We want to know at which biaxial strain in the (100) plane the in-plane stress of Ti2N (I4_1/amd) reaches 6.4 GPa, within 0.7 GPa. We answer this with PET-MAD-S 1.6 calculations in UPET. Runs are available at -2, -1, +1 and +2 % and at no other settings.

The first run, at -1 %, gives -4.0 GPa.

The value obtained so far is too low. Since more stretching needs more tensile stress, the next run uses +1 %, which gives 3.5 GPa.

The linear estimate from the last two runs is about +1.8 %. The nearest setting we can use is +2 %, and it gives 6.8 GPa.

The result is close enough to the target of 6.4 GPa, and no further runs are needed.

Below is a summary of all runs described in this section, in the order in which they were carried out.

```
strain (%)	in-plane stress (GPa)
-1	-4.0
1	3.5
2	6.8
```